A worked example: strain along [110] under uniaxial stress and the effective hole mass of SiCO4 (I4_1md)

Our question: at what strain along [110] under uniaxial stress does the effective hole mass of SiCO4 (I4_1md) reach 3.0 mₑ, within 0.1 mₑ? We answer it with mBJ calculations in VASP. All structures had already been relaxed with r2SCAN. The calculations here used those structures. The available settings are -2.4, -1.2, 0, +1.2 and +2.4 %. No values in between can be computed here.

Run one, at -2.4 %, gives 2.4 mₑ. We started at the extreme setting. The value was too low. So we can only move in one direction, and 0 % comes next. It gives 2.6 mₑ. We are closer, yet not there. Going further, to +2.4 %, we get 3.0 mₑ. The result lies within the tolerance. The search is over after three runs.

The runs above are summarised below. Read the table from top to bottom to follow the order of work.

```
strain (%)  hole mass (mₑ)
-2.4                   2.4
0                      2.6
2.4                    3.0
```